## Finding the pressure that gives InAgO2 (R-3m) a target elastic constant C12

This search looks for the pressure that brings the elastic constant C12 of InAgO2 (R-3m) to 131.5 GPa, to within 3.0 GPa, using PBEsol calculations in Quantum ESPRESSO 7.5. Calculations can be performed at 0, 4, 8 and 16 GPa only.

The first run, at 0 GPa, gives 73.9 GPa.

With the first run at an end of the range and its value too low, only one direction is left to explore. The workflow continues with 4 GPa: 87.7 GPa.

From the last two runs, a linear estimate places the target at about 16.7 GPa. At 16 GPa, the nearest setting available, the result is 130.2 GPa.

This value is close enough to the target, and the search stops here.